For YScAlInN4 (Cm), the task is to tune the strain along [001] under uniaxial stress until the volume per atom is 12.329 Å³ to within 0.020 Å³. The calculations were done with PBE in VASP. We can only run at -2.4, -1.2, 0, +1.2 and +2.4 %, which means the closest match among those is the best we can report.

I started at -2.4 % and got 12.130 Å³.
As the value is too low and stretching a crystal usually gives it more volume, the search shifts to 0 %. That run gave 12.297 Å³.
That was a step in the right direction but too small. At +2.4 %, further on, the result is 12.461 Å³.
The target lies between the results at 0 % and +2.4 %, so the next run is at +1.2 %, in between. It gives 12.379 Å³.
That's where the search stops, with no setting inside the tolerance. The target, 12.329 Å³, lies between what 0 % and +1.2 % give, and those two are neighbours. 0 % is the closer of the pair at 12.297 Å³, and linear interpolation puts the crossing near +0.5 %.